This section follows a search for the biaxial strain in the (0001) plane at which the minimum direct gap of Sc2GaN3 (P-3m1) equals 1.857 eV within 0.006 eV, using PBEsol in Quantum ESPRESSO. Runs exist for -1, -0.5, 0, +0.5 and +1 % and for no other settings, so the question has to be answered on this grid.

A first calculation at 0 % yields 1.952 eV. This value lies above the target. One run alone does not tell us in which direction to go, so we try +0.5 % next and obtain 1.970 eV. The direction was wrong, and we switch to -0.5 %, on the other side. There the value is 1.906 eV. A linear estimate based on the last two runs places the target at roughly -1.27 %. At -1 %, the closest setting we can use, the result is 1.859 eV. Since this lies within the tolerance, no further runs are needed. In total the search took four runs.